## Picking one of the crystals that contain scandium by its volume per atom

The task is to find, among 13 crystals that contain scandium, a crystal with a volume per atom of 18.6 Å³ give or take 0.5 Å³. We work through the candidates one by one, using PET-MAD-S 1.6 in UPET 0.3.1. Here is the mean atomic mass of each candidate, known before the search begins.

```
candidate           mean atomic mass (u)
Sc5InN6 (Cmmm)                        35
ScInTl2F6 (Fm-3m)                     68
ScInN2 (Pmmm)                         47
ScHfN2 (P4/mmm)                       63
Sc2Al3InN6 (C2/m)                     31
ScTaO4 (P2/c)                         48
Sc2GaB3Sb6 (P3m1)                     77
LaSc2S4Cl (P4/mmm)                    49
Sc3AlN4 (P4/mmm)                      27
Sc3Al2BN6 (Amm2)                      24
ScAlN2 (Pmmn)                         25
ScS (rock salt)                       39
Sc3CoC4 (Immm)                        30
```

Earlier results for crystals that contain scandium show that those with a higher mean atomic mass mostly have a larger volume per atom as well. We use this to guide the choice among the candidates. Starting with ScHfN2, we find a volume per atom of 11.4 Å³. The result is below the target. We therefore move to a higher mean atomic mass and try Sc2GaB3Sb6 (77 u), which gives 23.5 Å³. A linear estimate from the last two results suggests a mean atomic mass of roughly 71 u. ScInTl2F6, with 68 u, is the nearest candidate left, and its result is 18.9 Å³. With that, this crystal meets the target of 18.6 Å³, and no further candidates need checking.